Search over share of Se replaced by Te for a chosen effective electron mass in Ga2SeS (single layer)

The question is which share of Se replaced by Te gives Ga2SeS (single layer) an effective electron mass of 0.37 mₑ, within 0.01 mₑ. It is answered by calculations with GLLB-SC, carried out in GPAW. All crystal structures were relaxed beforehand with r2SCAN. Calculations are available only at the following settings: 0, 25, 50, 75 and 100 %.

Starting at 25 %, the result is 0.35 mₑ. That falls short of the target, but one point alone does not indicate which way to go. A second run at 75 % gives 0.24 mₑ.

The change was in the wrong direction. Going to the other side, to 0 %, gives 0.37 mₑ. This is within the tolerance, and the search ends after three runs.